### Search among crystals of three elements for a given minimum direct gap

Target: a minimum direct gap of 4.132 eV, within 0.100 eV. Candidates: 14 crystals of three elements. Method: TM in VASP, one candidate at a time.

Earlier calculations provide the volume per atom for all candidates, as listed here.

```
candidate,structure,volume per atom (Å³)
MgWO4,P2/c,10.96
NbCuN2,R-3m,12.30
Si3GeO8,Cmmm,8.25
Sn2Bi2O7,Fd-3m,13.78
ScAl5N6,P3m1,11.03
Al2Se2S,Cm,23.19
YCuO2,P6_3/mmc,15.32
Hf2N2O,I4/mmm,17.16
TaCu3Se4,P-43m,21.30
Si3SnO8,Cmmm,8.90
LiInO2,R-3m,10.86
Al2AsP,R3m,21.40
LiInSe2,R-3m,20.96
Ba2SnO4,I4/mmm,16.50
```

For crystals of three elements, earlier results link the two properties. Those with a larger volume per atom mostly have a smaller minimum direct gap. The next candidate is chosen on this basis.

First we calculate MgWO4. The minimum direct gap is 3.382 eV.

Too low. We pick a candidate with a smaller volume per atom, Si3GeO8 (8.25 Å³). The result is 4.125 eV.

This crystal is the match. The search took two runs.